Finding the share of S replaced by Te that gives WMo3Se3S5 (Pm) the wanted effective hole mass

We look for the share of S replaced by Te that brings the effective hole mass of WMo3Se3S5 (Pm) to 1.15 mₑ, to within 0.05 mₑ, calculating with LDA in GPAW. The geometries were not relaxed in this step, but earlier with r2SCAN+rVV10. The settings available for the runs were 0, 20, 60, 80 and 100 %, and no others.

The search begins at 0 %, with a result of 0.87 mₑ. Our first run used the outermost setting there is, and the value it gave is too low. That leaves just one side to explore, so we move on to 20 %, which yields 1.00 mₑ.

From the last two runs, a linear estimate gives about 43 %. We take the nearest available setting, 60 %, and obtain 1.24 mₑ. The results for 20 % and 60 %, two neighbouring settings, bracket the target of 1.15 mₑ, but each lies outside the tolerance. The nearest is the one for 60 %, which gives 1.24 mₑ. A straight line between the two results crosses the target at about 45 %.

Below is the full list of runs from this part of the work, in chronological order.

```
share replaced (%)  hole mass (mₑ)
0                             0.87
20                            1.00
60                            1.24
```